### Which of the films with (0001) faces has the wanted electron affinity

Which of 14 films with (0001) faces has an electron affinity of 1.72 eV, within 0.20 eV? The electron affinity is calculated for one candidate at a time with PBE in CP2K. Each candidate's band gap is known from earlier calculations. The values are:

```
candidate        crystal structure                    film  band gap (eV)
MgSiO3(0001)                   R-3                   9.1 Å          4.306
Si3N4(0001)                 P6_3/m                   5.8 Å          2.418
Te(0001)                    P3_221                   6.0 Å          0.502
LiTaO3(0001)                   R-3                   9.7 Å          4.585
AlGaO3(0001)                   R-3                   8.9 Å          3.482
Li3Bi(0001)               P6_3/mmc                   8.5 Å          1.012
Rh2S3(0001)                      –  8 Å, Rh at the surface          0.222
In2O3(0001)                   R-3c                   9.8 Å          1.317
ScAl2GaO6(0001)                  –  9 Å, Sc at the surface          2.696
In2Rh4S9(0001)                   –  8 Å, In at the surface          1.016
MgTiO3(0001)                   R-3                  18.7 Å          2.459
Al2Rh4S9(0001)                   –  8 Å, Al at the surface          0.825
Rh4Ir2S9(0001)                   –  8 Å, Ir at the surface          0.164
Al2GaBiO6(0001)                  –  9 Å, Bi at the surface          3.675
```

Earlier results for films with (0001) faces show that those with a larger band gap mostly have a smaller electron affinity. This rule guides the choice of the next candidate.

Candidate 1 is Te(0001), with a calculated electron affinity of 5.15 eV. The result is above the target. The next choice is a crystal with a larger band gap: Al2GaBiO6(0001), at 3.675 eV. It gives 0.66 eV. Linear estimate: a band gap of about 2.926 eV. Nearest candidate left: ScAl2GaO6(0001), with 2.696 eV. Result: 1.08 eV. Linear estimate from the last two results: band gap about 1.204 eV. The nearest remaining candidate, In2O3(0001) at 1.317 eV, gives 5.21 eV. From the last two results, a straight line points to a band gap near 2.482 eV. MgTiO3(0001) is nearest among those left, with 2.459 eV, and gives 1.81 eV. The value is within the tolerance. This crystal is therefore the one sought, and the search ends after five runs.